Which of 10 films that contain barium has an electron affinity of 1.5 eV, within 0.1 eV? To answer this, the electron affinity was calculated for one candidate at a time with HSE06@PBE in GPAW. All crystal structures were relaxed beforehand with PBE.

For reference, the table below lists the band gap of all candidates, taken from earlier calculations.

| candidate | crystal structure | film | band gap (eV) |
|---|---|---|---|
| BaS(001) | rock salt | 9.6 Å | 3.1 |
| Ba2AgSb(110) | Heusler | 14.8 Å | 0.6 |
| BaSrCl4(110) | – | 10 Å, Sr at the surface | 5.8 |
| Ba2YTaO6(110) | Fm-3m | 9.0 Å | 3.7 |
| BaSr2MgO4(11-20) | – | 8 Å, Mg at the surface | 3.0 |
| BaPbSeS(11-20) | R3m | 6.8 Å | 1.8 |
| BaF2(010) | Pnma | 8.2 Å | 7.8 |
| BaSe(110) | rock salt | 18.9 Å | 2.5 |
| BaTe(110) | rock salt | 12.5 Å | 2.0 |
| BaAg2S2(10-11) | P-3m1 | 13.5 Å | 1.9 |

For films that contain barium, earlier results indicate that the electron affinity is mostly smaller where the band gap is larger. This relation was used to choose candidates. First in line is BaSe(110), yielding 2.0 eV. As the value is above the target, BaS(001) is chosen next for its larger band gap of 3.1 eV, and it gives 1.8 eV. A linear estimate from the last two results places the target near a band gap of 4.0 eV, so Ba2YTaO6(110), at 3.7 eV the closest among those left, is calculated next. It yields 2.8 eV. With Ba2YTaO6(110), the result departs from the target instead of approaching it, so the band gap cannot be the only factor. As the value is above the target, BaF2(010) is chosen next for its larger band gap of 7.8 eV, and it gives 0.9 eV. A straight line through the last two results puts the target at a band gap of about 6.5 eV. Of the remaining candidates, BaSrCl4(110) comes nearest (5.8 eV) and gives 1.6 eV. This crystal is therefore the one sought, and the search ends here.